### Selection among crystals of four elements by volume per atom

The target is a volume per atom of 13.8 Å³, with a tolerance of 0.2 Å³, and the candidates are 14 crystals of four elements. Their volume per atom is calculated individually with PBE+U in VASP. The table below gives the known mean atomic mass of every candidate.

| candidate | structure | mean atomic mass (u) |
|---|---|---|
| NaYMn3O8 | P3m1 | 31 |
| FeAg4SbO6 | C2/c | 59 |
| Li2CrSiO5 | Pmn2_1 | 19 |
| LiMnAlF6 | P321 | 23 |
| ZnCrNiO4 | Imma | 34 |
| CdCo2SiO5 | P4/nmm | 38 |
| EuCo4Ni6Si2 | P4/nmm | 61 |
| Lu2Mn2BiO7 | Cmc2_1 | 65 |
| Ba2Sr2Mn3F14 | P-62m | 42 |
| VRePb2O6 | C2/m | 75 |
| Na6TiCrO7 | Pc | 23 |
| Li3MgNi4O8 | R-3m | 25 |
| VNi4GeO8 | Imm2 | 35 |
| Sr3MnRu2O9 | P6_3mc | 44 |

Among crystals of four elements, a higher mean atomic mass has mostly gone with a larger volume per atom in earlier results, and the choice is made accordingly.

The first calculation, for Li2CrSiO5, yields a volume per atom of 10.2 Å³. Since the value is too low, the search moves to a higher mean atomic mass and takes Sr3MnRu2O9 (44 u), which yields 13.0 Å³. Being below the target, the result points to a crystal with a higher mean atomic mass. For FeAg4SbO6, with 59 u, the calculation gives 14.8 Å³. The three runs made did not yield the wanted crystal. Its mean atomic mass is expected to lie between 44 u and 59 u, an estimate based on the results so far and on the rule that directed the search. Every untried candidate lies outside this interval. The closest value obtained was 13.0 Å³, for Sr3MnRu2O9.